Finding the thickness of a film with (010) faces at which W2MoSi6 (Fmmm) reaches a target mean nearest-neighbour distance

We look for the thickness of a film with (010) faces that brings the mean nearest-neighbour distance of W2MoSi6 (Fmmm) to 2.5788 Å (tolerance 0.0030 Å), using PBE in the unnamed plane-wave code. Runs are possible only at 3.9, 7.9, 11.8 and 15.7 Å.

Starting at 11.8 Å, the calculation returns 2.5661 Å.

The result falls short of the target. With one run the direction is unknown, so the next run uses 7.9 Å, which gives 2.5489 Å.

The value moved away from the target. We turn around and try 15.7 Å, which gives 2.5775 Å.

The value falls within the tolerance. No further run is needed.